The question: at which biaxial strain in the (11-20) plane does the density of BaGaGeH (P3m1) reach 5.140 g/cm³, within 0.020 g/cm³? We answer it with PBE calculations in VASP. Only 0, +1.5, +3 and +4.5 % can be used as settings.

First run: 0 %. Result: 5.378 g/cm³. We try +1.5 % next, because the value is too high and stretching a crystal usually lowers its density. The run gives 5.252 g/cm³. Draw a straight line through the last two points. It hits the target near +2.8 %. The next run is at +3 % and gives 5.128 g/cm³. Close enough. The search stops after three runs.